Which biaxial strain in the (0001) plane gives GeSb4Te7 (P-3m1) a minimum direct gap of 0.414 eV, within 0.010 eV? Runs with HSE03 in VASP settle the question. All structures come from an earlier relaxation with r2SCAN+rVV10. Calculations are available only at the following settings: -2.4, -1.2, 0, +1.2 and +2.4 %.

The first run, at −1.2 %, gives 0.467 eV.

Since the value is too high and its trend unknown, a second run is made at −2.4 %. It yields 0.513 eV.

By a linear estimate, the target lies at about +0.2 %. The next run uses the nearest available setting, 0 %, and gives 0.408 eV.

The target of 0.414 eV is thus met within the tolerance, and the search stops here.